**Searching among crystals of space group Cmcm that contain molybdenum for a given formation energy**

The task is to find, among 9 crystals of space group Cmcm that contain molybdenum, a crystal whose formation energy is -0.0801 eV/atom, with a tolerance of 0.0200 eV/atom. Each candidate is calculated in turn using r2SCAN in the unnamed plane-wave code.

For each candidate, the mean nearest-neighbour distance is already known from previous calculations. These values are collected below.

```
candidate    mean nearest-neighbour distance (Å)
NiMoO4                                    1.8073
Nb3Mo                                     2.7791
NiMo3B3                                   2.0858
V3Mo                                      2.5603
Ta3Mo                                     2.7998
W3Mo                                      2.7377
Co2Mo3Si3                                 2.3159
TiCo2Mo2Si3                               2.3291
CoMo3B3                                   2.0923
```

For crystals of space group Cmcm that contain molybdenum, previous results indicate that the formation energy is mostly higher where the mean nearest-neighbour distance is larger. The search makes use of this when choosing the next crystal. First, CoMo3B3 is calculated, giving -0.4902 eV/atom. Since the value falls short of the target, the next candidate should have a larger mean nearest-neighbour distance. This is TiCo2Mo2Si3, at 2.3291 Å, which yields -0.5384 eV/atom. Contrary to the rule of thumb, TiCo2Mo2Si3 takes us further from the target. Clearly mean nearest-neighbour distance is not the only factor, and we continue. As the result lies below the target, the next choice is V3Mo, with a larger mean nearest-neighbour distance of 2.5603 Å. It gives -0.0759 eV/atom. This is the crystal that was sought, so the search stops after three runs.